# Setting the share of Te replaced by Se so that FeTe2 (Pnnm) has the required lattice parameter b

We seek the share of Te replaced by Se at which FeTe2 (Pnnm) has a lattice parameter b of 5.68 Å (tolerance 0.03 Å). The lattice parameter b is calculated with LDA, using CP2K. The runs are restricted to 0, 25, 50, 75 and 100 %, and no other settings are available.

We start at 25 % and obtain 6.06 Å. Since the result exceeds the target and one run gives no direction, we next try 50 % and obtain 5.93 Å.

Linearly, the target would lie at about 98 %. The closest setting available is 100 %. It gives 5.67 Å. This is within the tolerance of the target, so the search ends here.